A search was made for the biaxial strain in the (100) plane that brought the density of SiGeN2O (Cm) to 3.894 g/cm³, within 0.008 g/cm³, using calculations with PET-MAD-S 1.6 in UPET 0.3.1. No settings other than -2.25, -1.5, -0.75 and 0 % could be used for the runs.

Starting at -1.5 %, the calculation gave a value of 3.836 g/cm³. The current value was too low, and because stretching a crystal usually lowers its density, the search turned to the side this implied. At -2.25 % the result was 3.890 g/cm³. As this was within the tolerance, the search stopped at that point.